Determination of the pressure required for a target mean nearest-neighbour distance in SrSe (rock salt)

The mean nearest-neighbour distance of SrSe (rock salt) was calculated with GPAW at the r2SCAN level for several values of the pressure, until a value of 3.1068 Å was reached within 0.0040 Å. The available settings are restricted to 0, 1, 2 and 4 GPa.

A value of 3.1365 Å resulted from the initial run at 0 GPa. The value obtained so far was too high. Since pressure usually brings the atoms closer together, the search moved to 2 GPa, which gave 3.0946 Å. A straight line through the last two runs reaches the target at about 1.4 GPa. The nearest available setting, 1 GPa, gave 3.1146 Å. Although the target of 3.1068 Å is bracketed by the results for the neighbouring settings 1 GPa and 2 GPa, both deviate from it by more than the tolerance. The best agreement is found for 1 GPa, with 3.1146 Å. By linear interpolation, the target would be reached at roughly 1.4 GPa.